## Setting the volume per atom of RbKH4N2 (Pm) through the strain along [100] under uniaxial stress

Target: a volume per atom of 12.59 Å³ for RbKH4N2 (Pm), within 0.01 Å³. The setting varied is strain along [100] under uniaxial stress, and each run is carried out with LDA in VASP. The workflow supports runs at the following settings only: -1.5, -0.75, 0, +0.75 and +1.5 %.

At 0 %, the initial run yields 12.66 Å³. At this point the result is too high. It is known that stretching a crystal usually gives it more volume, so the search moves to -0.75 %, obtaining 12.62 Å³. A linear estimate from the last two results puts the target at roughly -1.31 %, so the next run is at -1.5 %. It gives 12.58 Å³. This meets the target of 12.59 Å³ within the tolerance, which concludes the search.